Which of the crystals of three elements has the formation energy we need

To find which of 8 crystals of three elements has a formation energy within 0.10 eV/atom of -2.44 eV/atom, I calculated the candidates in turn with PBE+U, using VASP 6.6.1. The table below lists the volume per atom of each candidate, which I took from earlier calculations.

| candidate | structure | volume per atom (Å³) |
|---|---|---|
| CaMn2F10 | C2 | 15.2 |
| GdCu2P2 | P4/nmm | 16.1 |
| Gd6Tl23B | Fm-3m | 30.5 |
| Lu3Mn2O7 | I4/mmm | 12.1 |
| V4Bi2O11 | C2/m | 12.3 |
| Eu4CdIr | F-43m | 32.7 |
| Gd12Co6Sn | Im-3 | 25.0 |
| Rb6NiO4 | P6_3mc | 22.5 |

From what we already know about crystals of three elements, a higher formation energy usually comes with a larger volume per atom. That guided the next pick.

First up was Gd6Tl23B, at 0.00 eV/atom.

Too high. Next I took CaMn2F10, whose volume per atom is smaller (15.2 Å³), and got -2.88 eV/atom.

A linear estimate from the two latest results gives a volume per atom near 17.5 Å³. I picked GdCu2P2, whose volume per atom of 16.1 Å³ is closest, and found -0.62 eV/atom.

After three runs, I have to stop the search without a match. Going by the results so far and the rule I used to pick candidates, the crystal we want should have a volume per atom between 15.2 Å³ and 16.1 Å³, but none of the candidates I haven't tried yet falls in that range. The closest I got was CaMn2F10's, at -2.88 eV/atom.